Tuning of BaSrZrNbO6 (P4mm) toward a target mean nearest-neighbour distance by means of the biaxial strain in the (100) plane

Runs at different values of the biaxial strain in the (100) plane were performed with PBE in VASP in order to bring the mean nearest-neighbour distance of BaSrZrNbO6 (P4mm) to 2.242 Å, within 0.003 Å. The settings accessible to the calculations are restricted to -2.4, -1.2, 0, +1.2 and +2.4 %.

Starting at 0 %, the calculation yields 2.225 Å. It is known that stretching a crystal usually moves its atoms apart. With the value so far too low, +1.2 % was therefore calculated next, giving 2.234 Å.

The last two runs define a straight line that meets the target near +2.3 %. The closest setting that can be used is +2.4 %, which gives 2.244 Å. Since the deviation from 2.242 Å is within the tolerance, this setting was accepted and the search was terminated after three runs.

A complete list of the runs, arranged in the sequence in which they were carried out, is given in the table below.

| strain (%) | mean nearest-neighbour distance (Å) |
|---|---|
| 0 | 2.225 |
| 1.2 | 2.234 |
| 2.4 | 2.244 |